InTlPN (R3m): pressure needed for a given mean nearest-neighbour distance

Looking for the pressure that gives InTlPN (R3m) a mean nearest-neighbour distance of 2.3100 Å (within 0.0020 Å). Using PET-MAD-S 1.6 in UPET 0.3.1. We can compute at 0, 1.5, 3 and 6 GPa and at no other settings.

Run 1, at 0 GPa, gives 2.3317 Å.

3 GPa is next, because pressure usually brings the atoms closer together and the value so far is too high. It gives 2.3091 Å.

This meets the target of 2.3100 Å. Done after two runs.

For exactly 2.3100 Å, interpolation gives about 2.88 GPa.